# The minimum direct gap of crystals of space group P3m1 compared with a target value

The task is to find, among 8 crystals of space group P3m1, one with a minimum direct gap of 1.4 eV, to within 0.1 eV. Each candidate is calculated separately with revPBE in PySCF 2.15.1. All structures were first relaxed with r2SCAN. Only then were the listed properties calculated, with a different method. The mean atomic mass of each candidate is already known and is listed in the table below.

```
candidate	mean atomic mass (u)
Pb4Te2SeS	149
LaScO3	46
In3AsP2	80
Ga3AsP2	58
Zn4TeSe2S	72
Al3AsP2	36
ZnS	49
MgPbTeSe	110
```

To choose among the candidates, we use what earlier results for crystals of space group P3m1 show: a higher mean atomic mass mostly comes with a smaller minimum direct gap. The first calculation, for Zn4TeSe2S, gives a minimum direct gap of 0.5 eV. Because this is too low, we try LaScO3, which has a lower mean atomic mass (46 u), and obtain 3.8 eV. A linear estimate from the last two results places the target near a mean atomic mass of 65 u. The closest remaining candidate is Ga3AsP2, at 58 u. It gives 1.2 eV. A straight line through the last two results puts the target at a mean atomic mass of about 57 u. Of the candidates left, ZnS comes nearest (49 u), and it gives 2.2 eV. After four runs, the search ends without a match. The results so far and the rule that guided the search place the wanted crystal at a mean atomic mass between 49 u and 58 u, yet none of the untried candidates falls in that range. The closest result was that of Ga3AsP2, at 1.2 eV.